At which biaxial strain in the (10-10) plane does the volume per atom of Cd2Hg2SeS3 (P3m1) reach 27.351 Å³, within 0.050 Å³? We answer this with calculations using PET-OMat-S in UPET. We can only run the calculations at the following settings: -2, -1, 0, +1 and +2 %. Values in between are not available.

Our first run is at -2 %. It gives 26.979 Å³. The current result is too low. We can use what we know, namely that stretching a crystal usually gives it more volume, to pick -1 % as the next setting. It gives 27.242 Å³. That was the right direction, but we are still short of the target. Going on to 0 % gives 27.503 Å³. The settings -1 % and 0 % are neighbours, and the target of 27.351 Å³ lies between their results, but neither result is within the tolerance. The closest is -1 %, with 27.242 Å³. A straight line between the two results reaches the target at about -0.6 %.